**Search over biaxial strain in the (010) plane for a target minimum direct gap in Sr2ZrO4 (Pbam)**

The target is a minimum direct gap of 3.46 eV ± 0.01 eV for Sr2ZrO4 (Pbam). The biaxial strain in the (010) plane is varied, and each setting is evaluated with PBE in VASP. Runs can be carried out at -1, -0.5, 0, +0.5 and +1 % and at no other settings.

The first run, at 0 %, gave 3.54 eV.

A value above the target was obtained, and one run alone gives no direction, so +0.5 % was tried next, with the result 3.50 eV.

A linear estimate from the last two results places the target near +1.00 %. The closest available setting is +1 %, which gave 3.46 eV.

The target of 3.46 eV is thereby met within the tolerance, and the search was stopped.